## Which thickness of a film with (001) faces gives HfC (rock salt) the wanted mean nearest-neighbour distance

Question: which thickness of a film with (001) faces brings the mean nearest-neighbour distance of HfC (rock salt) to 2.2651 Å, within 0.0006 Å? Method: PBEsol in GPAW. The settings that can be computed are 6.9, 11.5, 16.1 and 20.7 Å.

The first calculation is done at 16.1 Å. It gives 2.2706 Å. The value lies above the target. A second point is needed. At 20.7 Å, the result is 2.2763 Å.

The last change took the value further from the target. The next setting is 11.5 Å, in the other direction. It gives 2.2652 Å. The result meets the target within the tolerance. No further runs are needed.